At which biaxial strain in the (0001) plane does the minimum direct gap of Zn6SeS5 (P3m1) reach 1.656 eV, within 0.007 eV? Calculations with PBE in VASP 6.6.1 can answer this. The atom positions and cell shapes come from an earlier relaxation with PBEsol. Runs were possible at a fixed set of settings only. These were -3, -2, -1 and 0 %.

At 0 %, the calculation gives 1.687 eV.

The search began at an extreme setting. The result came out too high. Only settings on one side can bring it down, so -1 % is next. The new value is 1.672 eV.

A linear estimate puts the target at roughly -2.1 %. We try -2 %, the nearest setting, and get 1.638 eV.

The search ends without a match. The target of 1.656 eV lies between the results for -2 % and -1 %, two neighbouring settings. Neither result is within the tolerance. The closest is -1 %, with 1.672 eV. A straight line between the two results reaches the target at about -1.5 %.